### Finding the biaxial strain in the (001) plane that gives GdVO4 (I4_1/amd) a set volume per atom

Which biaxial strain in the (001) plane gives GdVO4 (I4_1/amd) a volume per atom of 14.38 Å³, within 0.04 Å³? Runs with SevenNet-0 in SevenNet settle it. You can run the calculation at -2, -1, 0, +1 and +2 %, but at no other setting.

A first calculation at 0 % yields 14.25 Å³.

So far the result is too low, and stretching a crystal usually gives it more volume. The search therefore moves to +1 % and obtains 14.45 Å³.

The search ends without a match. 0 % and +1 % are adjacent settings whose results bracket 14.38 Å³, but neither is within the tolerance. Closest: +1 %, giving 14.45 Å³. A straight line between the two reaches the target near +0.7 %.